Among 12 crystals that contain niobium, which one reaches a density of 6.813 g/cm³, within 0.300 g/cm³? We calculate the density with PBE in VASP, candidate by candidate.

The table gives the known mean atomic mass of each candidate:

```
candidate        structure  mean atomic mass (u)
Nb2SiN3              P-3m1                  42.7
LiNb             CsCl type                  49.9
TiNbVSi6                P2                  40.0
Cs2NbSbO6           P4/mmm                  57.6
Hf2NbMoN4             P3m1                  75.2
Zr2NbN3               C2/c                  52.9
Ti2TaNbSi8            Pmm2                  49.5
Li2Nb2PbO7          I4/mmm                  43.2
KLi2Ta2Nb2AgO12         R3                  45.0
TiTa2Nb2N5            C2/m                  66.6
Nb2O5                   Cm                  38.0
HfTaNbN3              Imm2                  82.4
```

For crystals that contain niobium, mean atomic mass and density tend to rise together. A higher mean atomic mass mostly means a higher density. This trend steers the search.

First candidate: KLi2Ta2Nb2AgO12, with a density of 6.023 g/cm³. The result is too low. Ti2TaNbSi8 has a higher mean atomic mass, namely 49.5 u. It comes out at 5.587 g/cm³. The result for Ti2TaNbSi8 moved away from the target, against the rule of thumb. So the mean atomic mass is not all that counts. The search continues. We are below the target. We pick a crystal with a higher mean atomic mass. That is Cs2NbSbO6, with 57.6 u, and it gives 6.644 g/cm³. That crystal meets the target of 6.813 g/cm³. The search ends after three runs.